Calculations with PBEsol in the unnamed plane-wave code are used to determine the biaxial strain in the (110) plane at which the in-plane stress of GeSe2 (I-42d) equals -0.5 GPa, within a tolerance of 0.1 GPa. Calculations can be carried out only at the following settings: -3, -1.5, +1.5 and +3 %.

We begin at +3 % and obtain 1.1 GPa.

It is known that more stretching needs more tensile stress. With the present value too high, the search therefore continues with -1.5 %, and the result is -0.5 GPa. Since this is within the tolerance, the search is complete.